You wanted to know what biaxial strain in the (001) plane brings the minimum direct gap of SiGeO4 (Cmmm) to 3.382 eV, give or take 0.020 eV. I ran PBEsol calculations in FLEUR to find out. I should mention that I'm limited to -2.25, -1.5, -0.75 and 0 %, and runs at any other setting aren't possible.

A first calculation at 0 % came out at 3.043 eV. The opening run took the setting at one limit of the range and fell short. Every remaining candidate therefore lay on one side, and -1.5 % came next, giving 3.256 eV. A straight line through the last two runs reaches the target at about -2.39 %. The nearest available setting is -2.25 %, which gave 3.372 eV. That falls within the tolerance, so no further runs were needed.

Below is a summary of each run mentioned above, kept in the order I ran them.

\begin{tabular}{lr}
\hline
strain (\%) & minimum direct gap (eV) \\
\hline
0 & 3.043 \\
-1.5 & 3.256 \\
-2.25 & 3.372 \\
\hline
\end{tabular}